Which of 12 crystals of space group P4/mmm that contain carbon has a longitudinal speed of sound of 6.627 km/s, within 0.100 km/s? Candidates are calculated one by one with SevenNet-0 in SevenNet 0.13.0. Earlier calculations give the volume per atom of each candidate:

\begin{tabular}{lr}
\hline
candidate & volume per atom (Å³) \\
\hline
Ti2CN & 9.9 \\
ZrTiCN & 11.5 \\
ZrTaC2 & 12.1 \\
Zr2CN & 12.8 \\
ZrTiC2 & 11.8 \\
TiNbC2 & 10.9 \\
HfTiCN & 11.1 \\
Hf2CN & 12.1 \\
ZrHfAsC & 16.4 \\
TaNbC2 & 11.3 \\
HfTiPC & 14.6 \\
Cd2Fe6CN & 11.6 \\
\hline
\end{tabular}

Earlier results for crystals of space group P4/mmm that contain carbon show that a larger volume per atom mostly goes with a lower longitudinal speed of sound. This guides the choice.

The first candidate is ZrTaC2. Its longitudinal speed of sound comes out as 6.984 km/s. Above target, so Zr2CN is chosen for its larger volume per atom of 12.8 Å³. It yields 7.737 km/s. Against the tendency, Zr2CN landed further from the target. Clearly volume per atom alone does not decide. To bring the value down, the next candidate has a larger volume per atom: HfTiPC (14.6 Å³). It returns 6.655 km/s. Done in three runs: this crystal is the one that was looked for.